Our goal is a formation energy of -0.70 eV/atom, within 0.04 eV/atom, and the candidates are 12 crystals of the CsCl type that contain palladium. Each is calculated separately with MACE-MPA-0 using MACE 0.3.16.

The volume per atom of every candidate is already known from earlier calculations, as the following table shows.

```
candidate  volume per atom (Å³)
ZrPd                      18.96
AuPd                      16.87
NiPd                      13.36
InPd                      17.84
CoPd                      13.69
TiPd                      16.17
LiPd                      13.47
HfPd                      18.41
ScPd                      18.20
AlPd                      14.35
CuPd                      13.81
FePd                      14.35
```

Earlier results for crystals of the CsCl type that contain palladium show that those with a larger volume per atom mostly have a lower formation energy. This trend guides the choice of which candidate to try next.

The search begins with ScPd, which yields -0.90 eV/atom. That result is too low, so a crystal with a smaller volume per atom comes next: AuPd, whose volume per atom is 16.87 Å³. It gives -0.07 eV/atom. The linear estimate based on the two most recent results is a volume per atom of about 17.88 Å³. InPd comes closest among the remaining crystals, at 17.84 Å³, and gives -0.51 eV/atom. At this point the search comes to an end without finding the crystal it was after. Both the guiding rule and the earlier results indicate a volume per atom between 17.84 Å³ and 18.20 Å³, but among the candidates not yet tried there is none whose volume per atom lies between these bounds. The closest of the computed values was that of InPd, namely -0.51 eV/atom.